Identifying, among crystals of space group R-3, a crystal with the required density

There are 13 crystals of space group R-3 to choose from, and the aim is a density of 2.35 g/cm³, within 0.10 g/cm³. Each candidate's density is computed separately at the r2SCAN+D3(BJ) level in VASP 6.6.1.

For each candidate, the mean atomic mass is available beforehand, as shown below.

| candidate | mean atomic mass (u) |
|---|---|
| S | 32.06 |
| ScCl3 | 37.83 |
| BiI3 | 147.42 |
| SbI3 | 125.62 |
| SbBr3 | 90.37 |
| VSn2Se6 | 84.69 |
| SiSbTe3 | 106.53 |
| AgBiP2Se6 | 85.26 |
| AlCl3 | 33.33 |
| MgGeH6 | 12.87 |
| CrGeTe3 | 101.49 |
| AsI3 | 113.91 |
| PI3 | 102.92 |

Earlier results for crystals of space group R-3 show that those with a higher mean atomic mass mostly have a higher density, and this guides the choice of candidate.

Starting with SbI3, one obtains a density of 5.01 g/cm³. The next candidate, ScCl3, has a lower mean atomic mass, namely 37.83 u, since the last result was too high. Its value is 2.46 g/cm³. Of the candidates not yet calculated, AlCl3, with a mean atomic mass of 33.33 u, lies nearest to the linear estimate of 34.04 u. It gives 2.53 g/cm³. The result for AlCl3 has moved away from the target, contrary to the rule of thumb, so the mean atomic mass is evidently not all that matters. The search continues nonetheless. To lower the result, a candidate with a lower mean atomic mass is needed, and S (32.06 u) is calculated next, giving 2.30 g/cm³. This is the crystal that was looked for, and no further candidates need be examined.